### Finding the strain along [010] under uniaxial stress that gives HfTaMoC3 (C2/c) a target volume per atom

This workflow looks for the strain along [010] under uniaxial stress that brings the volume per atom of HfTaMoC3 (C2/c) to 11.13 Å³, with a tolerance of 0.01 Å³. The calculations use PET-MAD-S 1.6 in UPET 0.3.1. Runs are available only at the following settings: -2, -1, 0, +1 and +2 %.

The first run, at 0 %, gives 11.17 Å³.

Because stretching a crystal usually gives it more volume, and the value so far is too high, the workflow moves to −2 %. This run gives 11.08 Å³.

The last two results define a straight line that reaches the target at about −0.9 %. Since the closest setting available is −1 %, the next run uses it and gives 11.13 Å³.

The search is complete after three runs, because this value is within the tolerance.